Formation energy of Hf3CN2 (P2_1/m) as a function of share of Hf replaced by Zr

The aim here is to find the share of Hf replaced by Zr at which Hf3CN2 (P2_1/m) has a formation energy of −1.7384 eV/atom, within 0.0030 eV/atom. The formation energy was calculated with r2SCAN in VASP. Only the settings 0, 33.3, 50, 83.3 and 100 % are accessible in these calculations.

A first run at 50 % gives −1.7502 eV/atom.

Because the value is too low and one run gives no direction, we made a second run at 0 %. This yields −1.7809 eV/atom.

A straight line through the last two runs reaches the target at about 69 %. The nearest available setting is 83.3 %, which gives −1.7391 eV/atom.

That result lies within the tolerance, so the search stops after three runs.